This search runs through 11 crystals with the Heusler structure, one calculation at a time, until one has a density of 3.637 g/cm³, within 0.200 g/cm³. All calculations use PBEsol in VASP. Each candidate comes with a known mean atomic mass, as listed here.

| candidate | mean atomic mass (u) |
|---|---|
| AlNiRu2 | 72 |
| Li2CuP | 27 |
| Ti2AlMo | 55 |
| TbGaIn2 | 115 |
| MnPd2As | 86 |
| MgCdAg2 | 88 |
| ScInNi2 | 69 |
| TiZnPd2 | 82 |
| LiGa2Sn | 66 |
| Ca2AuSb | 100 |
| NbMn2Al | 57 |

In earlier results for crystals with the Heusler structure, the mean atomic mass and the density have mostly risen together, so that a higher mean atomic mass meant a higher density. The search follows this trend.

The first candidate is MnPd2As, whose density comes out at 9.618 g/cm³. To bring the value down toward the target, we take Li2CuP, with a lower mean atomic mass of 27 u. Its result is 3.769 g/cm³. With this, the target of 3.637 g/cm³ is met within the tolerance, and the search among the crystals is over.